Target: an effective hole mass of 0.179 mₑ ± 0.010 mₑ, sought among 14 crystals that contain sulfur. Each candidate is a separate PBEsol+D3(BJ) calculation in GPAW. The candidates and their band gaps, as obtained in earlier calculations, are as follows:

| candidate | structure | band gap (eV) |
|---|---|---|
| MgHgS2 | P-4m2 | 1.189 |
| ZnHgS2 | P-4m2 | 0.572 |
| Al2SeS | P-6m2 | 1.026 |
| Zn2CdSeS2 | P3m1 | 1.326 |
| GaInS2 | R3m | 0.968 |
| ZnHgS2 | R3m | 0.443 |
| Ga2Au2TeS3 | C2 | 0.832 |
| Sr4TeS3 | Pm-3m | 1.941 |
| Al2S3 | R3 | 1.835 |
| MgZn2SeS2 | P3m1 | 1.846 |
| Ga2Cu2TeS3 | C2 | 0.640 |
| BeHgS2 | R3m | 0.850 |
| CaZn2SeS2 | P3m1 | 1.660 |
| BeCdSeS | P3m1 | 1.011 |

Earlier results for crystals that contain sulfur show that those with a larger band gap mostly have a larger effective hole mass, and this guided the choice of candidates.

First candidate: Al2SeS, 0.432 mₑ. The value is above the target, so ZnHgS2 (P-4m2) is chosen for its smaller band gap of 0.572 eV. Its result is 0.181 mₑ. The search ends with this crystal, whose result is within the tolerance.